Which biaxial strain in the (100) plane gives BaCaTi2O6 (Pmm2) a band gap of 3.81 eV, to within 0.04 eV? We find out by calculating with G0W0@r2SCAN in VASP. We don't relax the structures in these runs. That step uses HSE06, a different method, and happens first. The runs are limited to -2.4, -1.2, 0, +1.2 and +2.4 %, and nothing in between.

The first run, at 0 %, gives 3.99 eV. That lands above the target. To see which way to go, we run a second time at -2.4 % and get 3.62 eV. Fitting a straight line to the last two results, we land at roughly -1.2 %. The closest setting is -1.2 %, and there we get 3.80 eV. That is within the tolerance, so we stop here after three runs.